Using GPAW 26.7.0 and revPBE, the minimum direct gap of 14 crystals of three elements is calculated candidate by candidate until one reaches 1.27 eV within 0.06 eV. Structural relaxation was not part of these runs: it had been done before with rev-vdW-DF2.

We start from the mean atomic mass, which is known for all candidates:

| candidate | structure | mean atomic mass (u) |
|---|---|---|
| Ge8Se7S | Pm | 72.9 |
| Tl2ICl | Amm2 | 142.8 |
| WMoTe4 | P-3m1 | 131.7 |
| Sn8Se7S | Pm | 95.9 |
| Ge2SeS | P2_1/m | 64.1 |
| ZnSn3O4 | P4mm | 60.7 |
| Ge2Sb2Te5 | P-3m1 | 114.1 |
| WMoTe4 | P-6m2 | 131.7 |
| GeSnO2 | Cmc2_1 | 55.8 |
| WTeSe | P-6m2 | 130.1 |
| CdSn3O4 | P4mm | 66.6 |
| HfPtS4 | P2/m | 83.6 |
| Li2ICl | Amm2 | 44.1 |
| Sc2Ge2Te5 | P-3m1 | 97.0 |

For crystals of three elements, a higher mean atomic mass mostly goes with a smaller minimum direct gap, as earlier results show. We use this to choose.

For ZnSn3O4, the first candidate, the result is 1.69 eV. Too high, then. Next is Ge8Se7S, whose mean atomic mass of 72.9 u is higher, and it yields 0.74 eV. From a linear estimate, the target corresponds to a mean atomic mass near 66.1 u. The closest remaining crystal is CdSn3O4, at 66.6 u, and its result is 1.28 eV. Since this crystal meets the target, the search is complete after three runs.